Nb2AsP (Imm2): adjusting biaxial strain in the (001) plane to reach a wanted density

To see at which biaxial strain in the (001) plane Nb2AsP (Imm2) attains a density of 7.13 g/cm³, within 0.01 g/cm³, we run a sequence of calculations with PBE in GPAW 26.7.0. We should keep in mind that runs can only be made at the following settings: -0.5, 0, +0.5 and +1 %.

A first run at 0 % yields 7.20 g/cm³. The value so far is too high. Since stretching a crystal usually lowers its density, the next setting should lie on the side this indicates, and so we take +1 %, which gives 7.13 g/cm³. This is within the tolerance, and the search is complete after two runs.